For AlP (zinc blende), the thickness of a film with (110) faces is sought at which the electron affinity comes to 4.45 eV (within 0.01 eV). The runs use r2SCAN+D3(BJ) in VASP 6.6.1. The geometries come from a prior relaxation with PBEsol. The accessible settings are limited to 3.9, 7.7, 11.6 and 15.5 Å.

At 7.7 Å the first run gives 4.33 eV. This is too low, and one run does not show which way to go. A second run at 11.6 Å gives 4.45 eV. The target 4.45 eV is met within the tolerance, and the search ends.